At which pressure does the minimum direct gap of CO2 (P6_222) reach 7.350 eV, within 0.020 eV? Calculations with r2SCAN in the unnamed plane-wave code answer this question. Calculations can only be run at 0, 3, 6, 9 and 12 GPa.

At 0 GPa, the first run gives 7.199 eV. Because the opening run already used the outermost setting and came out too low, the search could move in one direction only. The next run used 3 GPa, with the result 7.312 eV.

At 9 GPa, beyond the last setting in the same direction, the result is 7.471 eV. The target lies between the results at 3 GPa and 9 GPa, so the next run is at 6 GPa, between them. It gives 7.420 eV. Here no available setting meets the tolerance. The target of 7.350 eV falls between the results for the adjacent settings 3 GPa and 6 GPa. The closest result is 7.312 eV, from 3 GPa. On a straight line between the two, the target would lie at about 4.1 GPa.